Search among crystals of space group P1 for a target density

Among 10 crystals of space group P1, we look for one with a density of 4.439 g/cm³ within 0.100 g/cm³. The density is calculated for one candidate at a time with MACE-MPA-0 in MACE. The table gives the known mean atomic mass for every candidate.

| candidate | mean atomic mass (u) |
|---|---|
| Hg2GeSnSb3P | 123.60 |
| Ta2SbAsO8 | 57.21 |
| Na7AgB4O10 | 21.46 |
| Sc3AlGa4O12 | 31.64 |
| La3Y3TaNbS14 | 63.92 |
| Ti5V3O16 | 27.01 |
| MgZn3Hg2Se6 | 91.29 |
| SiGe2CN4O2 | 27.34 |
| Cs2NaLiSiO4 | 43.09 |
| BaSrCd2As4O14 | 44.25 |

Among crystals of space group P1, a higher mean atomic mass mostly goes with a higher density. This is known from earlier results. We use it to choose the next candidate.

The first candidate is Na7AgB4O10, with a density of 2.934 g/cm³. Since the value is too low, La3Y3TaNbS14 is taken next for its higher mean atomic mass of 63.92 u. The result is 4.447 g/cm³. With 4.447 g/cm³, La3Y3TaNbS14 meets the target of 4.439 g/cm³. The search took two runs.